**Selecting among crystals that contain cobalt by formation energy**

The search asks which of 10 crystals that contain cobalt has a formation energy of 0.19 eV/atom, within 0.03 eV/atom. The formation energy is calculated with PBEsol in VASP 6.6.1, one candidate at a time.

The following table lists the candidates together with their mean nearest-neighbour distance, which earlier calculations had already provided.

| candidate | mean nearest-neighbour distance (Å) |
|---|---|
| LaCoNi4 (Cmmm) | 2.479 |
| Mn3In2Co3 (P-4m2) | 2.654 |
| MgCdCoO3 (P3m1) | 2.006 |
| FeCo7 (P4/mmm) | 2.445 |
| CoNi7Si4Ge4 (Pm) | 2.289 |
| FeCo6Pt (Fm-3m) | 2.512 |
| Fe2Co5Cu3 (P3m1) | 2.439 |
| Co2Ni2RuSi10 (R3m) | 2.303 |
| ZrCo3B2 (P6/mmm) | 2.166 |
| CoNiSe2 (P-3m1) | 2.427 |

The choice of candidates followed a trend seen in earlier results for crystals that contain cobalt, where a larger mean nearest-neighbour distance mostly comes with a higher formation energy. The search begins with MgCdCoO3, and the calculation gives −1.40 eV/atom. That result is too low, so the next candidate is a crystal with a larger mean nearest-neighbour distance: Mn3In2Co3, whose mean nearest-neighbour distance is 2.654 Å. It gives 0.20 eV/atom. This crystal is therefore the one the search was looking for, found after two runs.